Finding the biaxial strain in the (0001) plane that gives Na2HCl (R-3m) a chosen minimum direct gap

For Na2HCl (R-3m), we look for the biaxial strain in the (0001) plane that gives a minimum direct gap of 3.772 eV, to within 0.008 eV. Each run is an LDA calculation in Elk 10.4.9. The atomic positions and cell shapes come from an earlier relaxation with PBEsol. We can carry out runs at 0, +1, +2 and +3 % and at no other settings.

The search opens with a run at 0 %, which gives 3.823 eV. Starting at an end of the range gave a value that was too high. That leaves a single direction to search in, and the next choice is +2 %. It yields 3.714 eV. A linear estimate from the last two runs puts the target near +0.9 %. The nearest setting we can use is +1 %, and it gives 3.768 eV. This is within the tolerance, and the search ends here after three runs.